**GaAl3N4 (R-3m): the biaxial strain in the (11-20) plane needed for a wanted strain normal to the plane**

At which biaxial strain in the (11-20) plane does the strain normal to the plane of GaAl3N4 (R-3m) reach 0.6 %, within 0.1 %? I answer this with MACE-MPA-0 calculations in MACE. I can run calculations only at the following settings: -1.5, -0.75, +0.75 and +1.5 %.

I start at −0.75 % and obtain 0.3 %.

My current result is too low, and a crystal that is stretched in a plane usually gets thinner across it. I therefore chose −1.5 % and obtained 0.6 %. It matches the target of 0.6 % within the tolerance. Search complete.